The target is a strain normal to the plane of 1.3 % ± 0.1 % for AlGaInP3 (P3m1). The biaxial strain in the (0001) plane is varied and each setting is evaluated with GFN1-xTB in tblite. Calculations are available only at the following settings: -2, -1, +1 and +2 %.

The first setting, -1 %, yields 0.6 %. The current value is too low. Since a crystal that is stretched in a plane usually gets thinner across it, the next run uses -2 % and gives 1.3 %. As this is within tolerance of the target value, no further runs are needed.